Among 11 point defects in crystals that contain sulfur, I looked for one with a change in volume per atom of −2.99 %, within 0.10 %, calculating the change in volume per atom with PBEsol+D3 in SIESTA 5.4.2 for one candidate at a time.

From earlier calculations, the distance to the site's neighbours of every candidate is already known. The values are as follows.

```
candidate    crystal structure                                            defect  mean distance to neighbours (Å)
GaIn3Se2S2                  Pm                                          12.5% Br                             2.80
Mg3Se2S                  P-3m1                                          16.7% Al                             2.68
Hg8Se3S5                  P3m1                                          6.67% As                             2.51
ZnCd3Se2S2                 R3m                                            25% Cl                             2.74
Zn3Cd5Se4S4                 Cm                                            10% Ga                             2.40
AgBS2                    I-42d                                            25% Pb                             2.84
MgCdSeS                    R3m                                            25% Br                             2.78
MgHgS2                    P3m1                                          11.1% Ga                             2.34
ZnS                zinc blende                         O-doped, cell of 32 atoms                             2.02
SnSeS                   P6_3mc  25% Sb, +1.6% biaxial strain in the (0001) plane                             2.91
Zn2Hg2SeS3                P3m1                        Sb-doped, cell of 32 atoms                             2.56
```

Earlier results for point defects in crystals that contain sulfur show that those with a larger distance to the site's neighbours mostly have a larger change in volume per atom. I used this to guide the choice of candidates. The first candidate was MgHgS2 with 11.1% Ga, for which the change in volume per atom came out as −0.29 %. The result being too high, the next candidate was O-doped ZnS, which has a smaller distance to the site's neighbours (2.02 Å). It gave −2.93 %. This crystal is therefore the one sought, found after two runs.